I looked for a crystal among 13 crystals that contain tin with a band gap of 2.49 eV, within 0.08 eV, calculating the band gap for one candidate at a time with r2SCAN in GPAW 26.7.0.

The table below gives the formation energy of every candidate, taken from earlier calculations.

| candidate | structure | formation energy (eV/atom) |
|---|---|---|
| AgAu2Sn3 | P-6m2 | −0.068 |
| Ge2SnN4 | Pm | 0.018 |
| Ni2AgSn | Heusler | 0.015 |
| GeSn5C4 | Imm2 | 0.694 |
| Cs4SnPb3Br12 | Im-3m | −1.568 |
| HfSiGe2Sn4O16 | Fmmm | −2.130 |
| Si6GeSn3C2 | Cm | 0.393 |
| LaSn2BiO6 | R-3 | −1.700 |
| SrSnO3 | Imma | −2.483 |
| GeSnTeSe | R3m | −0.213 |
| TiSnSe4 | Imma | −0.805 |
| Sc4GeSnTe8 | C222 | −0.974 |
| InAg3Au3Sn | P3m1 | −0.065 |

To choose among the candidates, I relied on earlier results for crystals that contain tin: in these, the band gap is mostly smaller where the formation energy is higher. The band gap of Ni2AgSn, the first candidate, is 0.00 eV. Because this is too low, I picked SrSnO3 next, with a lower formation energy (−2.483 eV/atom). The calculation yields 2.54 eV. This crystal is therefore the one I was looking for.